## Finding the strain along [0001] under uniaxial stress that gives YCuO2 (P6_3/mmc) the wanted transverse strain

The task is to find the strain along [0001] under uniaxial stress at which the transverse strain of YCuO2 (P6_3/mmc) reaches -0.52 %, within 0.05 %. We answer this with MS-B86bl calculations in VASP. The settings we are able to run are -1.6, -0.8, +0.8 and +1.6 %, and no others.

The first run, at -1.6 %, gives 0.54 %. The result so far is too high. Since a crystal that is stretched in one direction usually shrinks across it, the next run uses -0.8 %, which gives 0.26 %. A linear estimate from the last two runs points to about +1.43 %. We take +1.6 %, the closest available setting, and get -0.54 %. That is close enough to -0.52 %, and the search ends after three runs.